A target minimum direct gap among crystals that contain silicon

Here are 11 crystals that contain silicon. We want one whose minimum direct gap comes to 1.2 eV, within 0.2 eV. Candidates are calculated one after another with MS0 in VASP. The mean atomic mass of each candidate is known in advance, as the table shows:

```
candidate           mean atomic mass (u)
Si5GeSn2 (Cmm2)                     56.3
SiGe (zinc blende)                  50.4
SiO2 (P2_1)                         20.0
CrSi2 (P6_222)                      36.1
Ca2SiGeO6 (Fm-3m)                   27.7
MoSi2 (P6_222)                      50.7
SiO2 (rutile)                       20.0
GeSiC2 (P3m1)                       31.2
Ba2SiGeO6 (Fm-3m)                   47.1
Sr2SiGeO6 (Fm-3m)                   37.2
TiSiO4 (I-4m2)                      23.3
```

Earlier results for crystals that contain silicon show a pattern. Those with a higher mean atomic mass mostly have a smaller minimum direct gap. That helps steer the search.

The first candidate is MoSi2. Its minimum direct gap comes out at 0.7 eV.

This is below the target. A candidate with a lower mean atomic mass should help, and Ba2SiGeO6 has one, at 47.1 u. Its result is 0.4 eV.

The result for Ba2SiGeO6 moved away from the target, against the rule of thumb. So the mean atomic mass is not all that counts. The search goes on. As the value fell short of the target, CrSi2, whose mean atomic mass is lower at 36.1 u, was calculated next and gave 1.1 eV.

This crystal matches 1.2 eV closely enough. The search is over.